This section describes a search for the share of Zn replaced by Mg at which the calculated volume per atom of Zn2SnO4 (spinel) equals 11.44 Å³ within 0.01 Å³. All runs used r2SCAN+D3(BJ)-ATM as implemented in the unnamed code. Runs are available at 0, 25, 50, 75 and 100 % and at no other settings.

Starting at 50 %, we obtain 11.31 Å³.

Since the first value is below the target and its dependence on the setting is not yet known, a second run at 0 % was made. The result is 11.44 Å³. This lies within the tolerance, and the search ends here.